Which of these 10 crystals that contain cadmium reaches a formation energy of -0.666 eV/atom (within 0.020 eV/atom)? We check one candidate after another with rVV10 calculations in the unnamed code.

Here are the candidates with their known mean atomic mass:

<table>
<tr><th>candidate</th><th>mean atomic mass (u)</th></tr>
<tr><td>CdSn5S6 (Cmm2)</td><td>74.86</td></tr>
<tr><td>CdS (P3_221)</td><td>72.23</td></tr>
<tr><td>CdSnS2 (P4/mmm)</td><td>73.81</td></tr>
<tr><td>CdSnTeSe (R3m)</td><td>109.42</td></tr>
<tr><td>CdSnO2 (Cm)</td><td>65.78</td></tr>
<tr><td>CdSnBr4 (P4/nmm)</td><td>91.79</td></tr>
<tr><td>CdSnTeSe2 (R3m)</td><td>103.33</td></tr>
<tr><td>CdHgS2 (P-6m2)</td><td>94.28</td></tr>
<tr><td>CdSnSe2 (P-6m2)</td><td>97.27</td></tr>
<tr><td>CdSiTe2Se (R3m)</td><td>94.93</td></tr>
</table>

For crystals that contain cadmium, earlier results suggest that the mean atomic mass and the formation energy tend to rise together: a higher mean atomic mass mostly means a higher formation energy. That guides which candidate to try.

The first candidate is CdSnS2, and its formation energy comes out as -0.595 eV/atom.

That is too high. The next candidate, CdS, has a lower mean atomic mass (72.23 u) and gives -0.653 eV/atom.

This crystal meets the target of -0.666 eV/atom within the tolerance, and the search ends.